A target surface energy among films with (11-20) faces that contain nitrogen

We searched 13 films with (11-20) faces that contain nitrogen for a surface energy of 1.8 J/m² (tolerance 0.1 J/m²), calculating one candidate after another with PBEsol in VASP.

Earlier calculations give the mean nearest-neighbour distance of each candidate:

| candidate | crystal structure | film | mean nearest-neighbour distance (Å) |
|---|---|---|---|
| TaNbN2(11-20) | P-6m2 | 7.4 Å | 2.092 |
| GaN(11-20) | R-3m | 4.7 Å | 1.658 |
| WN(11-20) | WC type | 11.4 Å | 2.135 |
| TaNbCN(11-20) | R-3m | 6.3 Å | 2.088 |
| ZrNbCN(11-20) | R3m | 4.8 Å | 2.151 |
| ZrMoN2(11-20) | P-6m2 | 7.5 Å | 2.094 |
| AlGaInN3(11-20) | P3m1 | 4.9 Å | 1.888 |
| HfWN2(11-20) | P-6m2 | 8.8 Å | 2.112 |
| HfNbCN(11-20) | P3m1 | 7.7 Å | 2.124 |
| ScGaN2(11-20) | R-3m | 6.2 Å | 1.981 |
| AlGaPN(11-20) | P3m1 | 5.3 Å | 1.974 |
| ScTaN2(11-20) | P6_3/mmc | 6.1 Å | 2.063 |
| AlWN2(11-20) | P3m1 | 5.9 Å | 1.873 |

Among earlier results for films with (11-20) faces that contain nitrogen, those with a larger mean nearest-neighbour distance mostly have a higher surface energy, which guides the choice here.

The first candidate is HfNbCN(11-20), with a surface energy of 3.4 J/m². That is too high, so next is a crystal with a smaller mean nearest-neighbour distance: AlWN2(11-20), at 1.873 Å. It gives 1.5 J/m². A straight line through the last two results puts the target at a mean nearest-neighbour distance of about 1.913 Å. Of those left, AlGaInN3(11-20) comes nearest (1.888 Å), and it gives 1.8 J/m². This meets the target of 1.8 J/m², so it is the crystal in question.